This search looks for the thickness of a film with (11-20) faces at which the density of states near the Fermi level of NbN (WC type) comes to 0.35 states/eV per atom, within 0.01 states/eV per atom. Each run uses LDA in VASP. Only the values 5.8, 8.8, 11.7 and 14.6 Å can be sampled in the calculations.

A first run at 8.8 Å yields 0.54 states/eV per atom. The value is too high. With one run, the direction is not yet known. A second run at 11.7 Å gives 0.42 states/eV per atom. The value moved toward the target but did not reach it. The next run goes further, to 14.6 Å. It gives 0.35 states/eV per atom. This result lies close enough to the target of 0.35 states/eV per atom. The search stops after three runs.